We want the share of Si replaced by Ge that brings the band gap of Si2N2O (Cmc2_1) to 4.92 eV, allowing 0.10 eV either way. Calculations with PBEsol in the unnamed code settle this. The settings we can compute are limited to 0, 25, 50, 75 and 100 %.

The first run, at 100 %, gives 2.76 eV. A first run at the outermost setting gave a value that was too low. The only way to go from there is toward the other end, so we tried 75 % next and got 3.23 eV. We are getting closer but have not reached the target yet, so we continue to 25 %, which gives 4.19 eV.

That moved in the right direction, though not far enough. The next run is at 0 %, further on, and gives 4.94 eV. This meets the target of 4.92 eV within the tolerance, so no further runs are needed. Between the runs, an interpolation puts exactly 4.92 eV at roughly 0.7 %.

All of the runs mentioned above are gathered in the following table, in the order they were made.

```
share replaced (%)  band gap (eV)
100                          2.76
75                           3.23
25                           4.19
0                            4.94
```